### Finding a wanted minimum direct gap among crystals that contain bismuth

The aim is to find, among 14 crystals that contain bismuth, one with a minimum direct gap of 1.1 eV ± 0.1 eV. Candidates are calculated one by one with PBE+D3(BJ) in VASP 6.6.1.

Earlier calculations provide the formation energy for all candidates. They are listed here.

```
candidate   structure  formation energy (eV/atom)
Bi2PICl2       Pmn2_1                      −0.586
InBiSe3        P2_1/m                      −0.444
InBiSe3           R3m                      −0.447
AlBiO3           P3m1                      −1.783
BiSbI6           P312                      −0.724
LaBiI2O2         P4mm                      −2.085
BiSCl            Pnma                      −0.786
Bi5Sb3Se12         Pm                      −0.337
Li2Bi2SO3        Imm2                      −1.242
CuBiPCl          P3m1                      −0.188
LaBiTe2O       P4/nmm                      −1.581
Bi2IBrO2         P4mm                      −1.251
Bi4BrCl3O4       Amm2                      −1.374
Bi3SbTe6           Cm                      −0.203
```

Earlier data on crystals that contain bismuth show a trend. A higher formation energy mostly comes with a smaller minimum direct gap. The search begins with LaBiI2O2. The calculated minimum direct gap is 1.9 eV. Too high. Next is Bi4BrCl3O4, whose formation energy is higher at −1.374 eV/atom. The result is 2.5 eV. Bi4BrCl3O4 did not follow the expected trend. Its result moved away from the target, so the formation energy does not explain everything. The search continues. To bring the value down, a crystal with a higher formation energy is chosen. This is CuBiPCl (−0.188 eV/atom), which gives 1.1 eV. This meets the target of 1.1 eV. The search ends here.